The aim is the biaxial strain in the (001) plane that brings the volume per atom of ZnAl4SnO8 (C2/m) to 10.75 Å³ within 0.01 Å³. The calculations use PBEsol in VASP. Calculations are available only at -0.75, 0, +0.75 and +1.5 %.

A first run at 0 % returns 10.59 Å³. The value so far is too low. Since stretching a crystal usually gives it more volume, the next run used +1.5 %, which gave 10.76 Å³.

The result meets the target of 10.75 Å³ within the tolerance, ending the search after two runs. Exactly 10.75 Å³ would follow at about +1.412 %, by interpolation between the runs.